Finding the biaxial strain in the (0001) plane that gives LiMg7 (P-6m2) the wanted volume per atom

Here we search for the biaxial strain in the (0001) plane that gives LiMg7 (P-6m2) a volume per atom of 22.250 Å³, within 0.030 Å³. Each run is a calculation with PBEsol in SIESTA. For this question, the runs are limited to -0.5, 0, +0.5 and +1 %. Other settings cannot be computed here.

We start at 0 % and get 21.902 Å³. Our result is too low, so we need to move the setting. We know that stretching a crystal usually gives it more volume. That points us to +0.5 %, which gives 22.077 Å³. With a straight line through the two latest results, we expect the target near +0.99 %. The nearest setting we have is +1 %, and there we get 22.261 Å³. Good, that lies within the tolerance of the target value. The search ends here.